**Search over pressure for a target volume per atom of AlN (wurtzite)**

This section records a search for the pressure at which the volume per atom of AlN (wurtzite) equals 9.31 Å³ to within 0.06 Å³. All runs used PBEsol in the unnamed code. The answer has to come from runs at -2, -1, 0, 0.9, 2.1, 4.5, 9, 15, 22.5 and 30 GPa, as I cannot run at any other setting.

The first run, at 0 GPa, gives 10.46 Å³. So far the value is too high. Since pressure lowers the volume per atom, I moved to 4.5 GPa, which gives 10.24 Å³.

A straight line through the last two runs reaches the target at about 23.52 GPa. The nearest setting available is 22.5 GPa, which gives 9.52 Å³. Taking the last two runs and joining them by a straight line gives about 27.75 GPa for the target. Running 30 GPa, the closest available, gives 9.28 Å³. This is within the tolerance, so I ended the search here.